## Which of the crystals of space group C2/m has the wanted maximum zone-centre phonon frequency without LO shift

I wanted one of 15 crystals of space group C2/m with a maximum zone-centre phonon frequency without LO shift of 155 cm⁻¹, within 30 cm⁻¹. The candidates were calculated one by one with PBEsol in VASP.

The mean atomic mass is already known for every candidate:

```
candidate  mean atomic mass (u)
NaCo2AgO4                    39
NbWSi4                       65
CaC2                         21
Sc2Se3                       65
TaP2                         81
TaAlO4                       45
TaSb2                       141
AgAu6                       184
Pb2SeS                      131
ScAlInN3                     38
TaAs2                       110
YSc4N5                       34
HfTiGe2O8                    42
Al5Ni                        32
Na7LiO4                      19
```

Looking at earlier results for crystals of space group C2/m, those with a higher mean atomic mass tend to have a lower maximum zone-centre phonon frequency without LO shift. I used that to pick candidates.

ScAlInN3 comes first, at 661 cm⁻¹.

That's too high, so next is a crystal with a higher mean atomic mass: TaAs2, at 110 u. It gives 280 cm⁻¹.

A straight line through the last two results puts the target at a mean atomic mass of about 134 u. Of the candidates left, Pb2SeS is closest (131 u), and it gives 203 cm⁻¹.

From the last two results, a linear estimate gives a mean atomic mass of about 144 u. Of the remaining crystals, TaSb2 is nearest with 141 u. Its result is 230 cm⁻¹.

TaSb2 went in the opposite direction to what the mean atomic mass suggested, so the mean atomic mass is only a rough guide. Since the result is above the target, I picked a crystal with a higher mean atomic mass, AgAu6 with 184 u, and got 149 cm⁻¹.

This crystal fits 155 cm⁻¹, which means the search is over after five runs.